I looked for the thickness of a film with (11-20) faces at which Si3C (P3m1) has a surface energy of 1.0 J/m², within 0.1 J/m². The runs used r2SCAN in VASP 6.6.1. The calculations can only be done at 5.1, 6.7, 8.4 and 10.1 Å, so those are the values to pick from.

I began with a run at 10.1 Å. It came out at 0.6 J/m². Since the first setting sits at the edge of the range and fell short, only one direction is open. I ran 8.4 Å next. The result is 0.7 J/m². Still short of the target, though the direction was right. I tried 6.7 Å next. The result was 0.8 J/m². Right direction, not far enough. I moved on to 5.1 Å, and got 1.1 J/m². This lies within the tolerance of the target. The search took four runs.